Which of 13 crystals of space group P1 that contain oxygen gives a band gap of 2.1 eV? We accept results within 0.1 eV. Calculations use PBEsol in VASP 6.6.1, one candidate at a time. Earlier calculations cover the mean nearest-neighbour distance of each candidate. The values are collected in this table.

```
candidate      mean nearest-neighbour distance (Å)
Al5In3O12                                     1.92
Li3Mg2AgC4O12                                 1.50
ScAlGa2O6                                     1.86
K4ZnCd3O6                                     2.23
Li2H6SeSO10                                   1.33
Al5Ga3C2O8                                    1.82
ZrW3O8                                        2.03
MgZn2CdO4                                     1.98
K2Li8NbSbO10                                  1.99
SiGe2CN4O2                                    1.58
TiGe2S2O4                                     1.86
K2Li8NbVO10                                   1.95
La8SeS7O4                                     2.58
```

Among crystals of space group P1 that contain oxygen, a larger mean nearest-neighbour distance mostly goes with a smaller band gap. This comes from earlier results. It helps us pick the next candidate.

First up is MgZn2CdO4, with a band gap of 0.7 eV.

This is too low. So we pick a crystal with a smaller mean nearest-neighbour distance: SiGe2CN4O2, at 1.58 Å. It gives 3.6 eV.

A linear estimate from the last two points suggests a mean nearest-neighbour distance near 1.79 Å. The closest remaining crystal is Al5Ga3C2O8, at 1.82 Å. The result is 3.4 eV.

The result is above the target. The next candidate should have a larger mean nearest-neighbour distance. We take K2Li8NbVO10, whose mean nearest-neighbour distance is 1.95 Å, and get 2.2 eV.

This is the crystal the search was after. It took four runs to find it.